I ask at which strain along the line at right angles to a shortest lattice vector under uniaxial stress the electron affinity of WMoSe4 (single layer) reaches 3.819 eV, within 0.009 eV, and answer this with PBEsol calculations in GPAW 26.7.0. The settings available to me were 0, +1.2, +2.4 and +3.6 %, and I have no results in between.

I start at 0 % and obtain 3.709 eV.

I began at an extreme of the setting range and obtained a value below the target. That left settings on one side only, and I continued with +2.4 %, which yielded 3.818 eV.

This is close enough to 3.819 eV to meet the tolerance, and I stopped there.